Finding the biaxial strain in the (100) plane that gives Cr2AlB2 (Cmmm) a set density

For Cr2AlB2 (Cmmm), the biaxial strain in the (100) plane that gives a density of 5.45 g/cm³, within 0.01 g/cm³, is sought with PET-OMat-S calculations in UPET 0.3.1. Runs can be made at -1, -0.5, 0, +0.5 and +1 % and at no other settings.

A first calculation at 0 % yields 5.38 g/cm³.

It is known that stretching a crystal usually lowers its density. With the current value too low, the next setting is −0.5 %, giving 5.42 g/cm³.

On a straight line through the last two points, the target lies at about −0.88 %. A run at the nearest setting, −1 %, gives 5.45 g/cm³.

This is within tolerance of the target, 5.45 g/cm³, and the search ends after three runs.

Every run described, listed in order:

```
strain (%)  density (g/cm³)
0                      5.38
−0.5                   5.42
−1                     5.45
```